The task is to find the biaxial strain in the (0001) plane at which Cr2SbTe (P-6m2) has a volume per atom of 22.08 Å³, to within 0.06 Å³. The calculations use r2SCAN in VASP. Only the settings -2.4, -1.2, 0, +1.2 and +2.4 % are available for runs.

A first run at 0 % returns 22.32 Å³. The value so far is too high. Since stretching a crystal usually gives it more volume, the next run uses −1.2 %. It gives 22.05 Å³. The result lies within the tolerance, and the target of 22.08 Å³ is met after two runs.